This search runs through 9 crystals of space group R-3m one by one. It stops at a formation energy of −2.27 eV/atom, within 0.09 eV/atom. All calculations use PBE+U in VASP 6.6.1. Below, each candidate appears with its known mean atomic mass.

```
candidate	mean atomic mass (u)
Cd2FeNi3O8	41.8
Cs2CoAgF6	54.7
Li2MgMn3O8	23.6
Na2Li3CrF8	19.3
Gd2Ga2Rh15C3	92.4
Mn2Co3CuO8	34.2
GdZn2Ni9	68.0
LiMn3CoO8	27.6
NbCr3Ag2O8	42.3
```

Earlier results for crystals of space group R-3m show a trend. Those with a higher mean atomic mass mostly have a higher formation energy. This guides the choice.

The search starts with LiMn3CoO8. The result is −1.80 eV/atom. The result is too high. Next is Na2Li3CrF8, with a lower mean atomic mass (19.3 u). It gives −3.09 eV/atom. Fitting a straight line to the last two points gives a mean atomic mass of about 24.6 u. Li2MgMn3O8, at 23.6 u, is the nearest match left. It yields −2.21 eV/atom. This is the crystal that was looked for. The search took three runs.